### Crystals of space group R-3c: screening for a target minimum direct gap

Of 12 crystals of space group R-3c, the one whose minimum direct gap equals 6.19 eV to within 0.20 eV is to be identified. Calculations are done singly, with revTPSS using VASP. All calculations start from geometries relaxed with PBEsol.

For all candidates, the mean atomic mass is available in advance. The values are as follows.

| candidate | mean atomic mass (u) |
|---|---|
| KBe2BO3F2 | 17.10 |
| Rh2O3 | 50.76 |
| LiNbO3 | 29.57 |
| Al2O3 | 20.39 |
| Sc2O3 | 27.58 |
| Ga2O3 | 37.49 |
| Lu2O3 | 79.59 |
| LiBiO3 | 52.78 |
| In2O3 | 55.53 |
| AlBO3 | 17.16 |
| YAlSe3 | 70.56 |
| In5Cl9 | 63.80 |

Earlier results for crystals of space group R-3c show that those with a higher mean atomic mass mostly have a smaller minimum direct gap. This trend guides the choice of candidates here.

First, LiBiO3 was calculated, giving 0.90 eV.

As the value is too low, the search moved to a lower mean atomic mass, choosing KBe2BO3F2 (17.10 u). The calculation gave 6.57 eV.

A linear estimate from the last two results placed the target at a mean atomic mass of about 19.49 u. The nearest candidate left was Al2O3 (20.39 u), which gave 6.19 eV.

The result matches the target of 6.19 eV, so this is the crystal that was looked for. The search took three runs.